**Finding the strain along [0001] under uniaxial stress that gives Zn5SeS4 (R3m) the wanted minimum direct gap**

I want to find the strain along [0001] under uniaxial stress at which Zn5SeS4 (R3m) has a minimum direct gap of 1.80 eV, to within 0.02 eV. The runs use PBE+D3 in SIESTA 5.4.2. Structural relaxation was done beforehand with PBEsol. The calculations can be set up at -2, -1, 0, +1 and +2 %, and at no other settings.

At −2 % the result is 2.10 eV. The starting point was the extreme setting, and the value it produced was too high. Because no setting lies further out, the remaining candidates are all on one side. Running −1 % gives 2.04 eV. Linearly, the last two runs point to about +3.0 %. The run at +2 %, as close as the settings allow, gives 1.80 eV. The target of 1.80 eV is now met within the tolerance, so the search ends after three runs.